This entry records a search for the share of Ti replaced by Sn that brings the lattice parameter a of TiO2 (I4_1/amd) to 3.8483 Å, with a tolerance of 0.0100 Å. Each run uses r2SCAN in the unnamed plane-wave code. Runs can be carried out at 0, 25, 50, 75 and 100 %, and nowhere in between.

A first run at 75 % yields 3.9267 Å.

This lies above the target. To establish the direction, a second run is carried out at 25 %, which gives 3.8138 Å.

On a linear estimate from the two latest runs, the target lies near 40 %. The nearest setting is 50 %, giving 3.8528 Å.

That is close enough to the target of 3.8483 Å, and the search stops after three runs.

All runs described above are listed below in the order in which they were carried out.

```
share replaced (%)   a (Å)
75                  3.9267
25                  3.8138
50                  3.8528
```